At which share of Si replaced by Ti does the mean nearest-neighbour distance of WSiC2 (P3m1) reach 1.966 Å, to within 0.010 Å? We answer this with PBEsol calculations in VASP 6.6.1. We can run the calculations at 0, 33.3, 66.7 and 100 %, and at no other settings.

The first run, at 33.3 %, gives 1.944 Å. This is too low, and one run does not tell us which way to go. A second run at 0 % gives 1.931 Å.

From the last two runs, a linear estimate places the target at about 90 %. At 100 %, the nearest available setting, we obtain 2.072 Å. With the target between the results at 33.3 % and 100 %, we choose 66.7 % next and obtain 1.999 Å. The search stops without a setting that hits 1.966 Å within the tolerance. The results for the neighbouring settings 33.3 % and 66.7 % bracket the target, and 33.3 % is the closer of the two, at 1.944 Å. A linear estimate places the target at roughly 47 %.